Finding the pressure that gives AlNi (CsCl type) a chosen density

This section looks for the pressure at which AlNi (CsCl type) has a density of 6.349 g/cm³. A deviation of 0.020 g/cm³ is allowed. The calculations use PBE+D2 in Quantum ESPRESSO. The set of possible settings is 0, 4, 8 and 12 GPa, and no others can be run.

The search begins at 0 GPa. Here the result is 6.061 g/cm³. So far the result is too low. Since pressure raises the density, the next setting should be 8 GPa. The run with 8 GPa gives 6.348 g/cm³. The result matches 6.349 g/cm³ within the tolerance. So the search stops after two runs.